To find the strain along a shortest lattice vector under uniaxial stress that brings the band gap of GeSnO4 (single layer) to 3.54 eV (tolerance 0.02 eV), we ran a series of rSCAN calculations in VASP 6.6.1. Each structure had been relaxed with PBEsol before the present calculations. Only the settings -1.6, -0.8, 0, +0.8 and +1.6 % are accessible in the present set of runs.

At -0.8 %, the initial calculation yields 3.62 eV. This is too high. Since one run does not show which direction to take, a second run was made at 0 %, giving 3.54 eV. No further settings were tried, as this value falls within the tolerance. The search thus required two runs.